## Choice of pressure for a target Debye temperature of TlBiS2 (R-3m)

The Debye temperature of TlBiS2 (R-3m) should reach 215.50 K, within 0.90 K. The pressure needed for this is found by PBEsol calculations in VASP 6.6.1. The available settings are limited to 0, 2, 4 and 6 GPa.

Starting at 0 GPa, the result is 201.76 K. With the value of the first run too low at the extreme setting, the search can proceed in one direction only. It continues with 2 GPa, giving 209.25 K.

The last two runs, joined by a straight line, point to about 3.7 GPa. The nearest setting, 4 GPa, gives 216.06 K. With the target of 215.50 K met within tolerance, no further run is needed. The search took three runs.